Among 11 films with (100) faces, we look for an ionisation energy of 5.0 eV. Anything within 0.1 eV will do. The ionisation energy comes from HSE06 calculations in VASP, done for one candidate after another. The crystal structures were relaxed beforehand, with PBEsol. The table below lists the band gap for each candidate. These values come from earlier calculations.

```
candidate,crystal structure,film,band gap (eV)
BaSrTiO4(100),I4mm,9.8 Å,3.174
ZrSe2(100),P2_1/c,19.2 Å,0.914
MgHg2Te2S(100),Imm2,6.7 Å,1.394
ZrTiO4(100),Pmma,7.8 Å,3.949
In3SbP2(100),I-4m2,6.5 Å,0.661
Cs2IF(100),P4/mbm,8.7 Å,3.256
Sc2GeS4(100),I-4m2,5.2 Å,1.765
YAl4N5(100),C2/m,17.4 Å,1.110
LiGaO2(100),Pna2_1,10.8 Å,3.583
NaNO2(100),Imm2,8.9 Å,4.202
YVO4(100),I4_1/amd,10.7 Å,4.300
```

We can use a trend seen in films with (100) faces. Those with a larger band gap mostly have a higher ionisation energy.

We start with LiGaO2(100). The result is 6.8 eV. Too high, so the next pick has a smaller band gap. That is Sc2GeS4(100), at 1.765 eV, and it comes out at 5.3 eV. Fit a straight line to the last two points. The target falls at a band gap of roughly 1.401 eV. We pick MgHg2Te2S(100) (1.394 eV), the nearest one left. We get 5.5 eV. The result for MgHg2Te2S(100) moved away from the target. This goes against the rule of thumb. So the band gap is not all that counts. We carry on. Since the value exceeds the target, the next candidate should have a smaller band gap. This is ZrSe2(100), at 0.914 eV, which yields 6.0 eV. The value for ZrSe2(100) went the wrong way. A rule of thumb is only a tendency. Clearly the band gap is not the whole story. We keep searching. Since the value exceeds the target, the next candidate should have a smaller band gap. This is In3SbP2(100), at 0.661 eV, which yields 5.0 eV. We have found the crystal we were looking for. The search is over.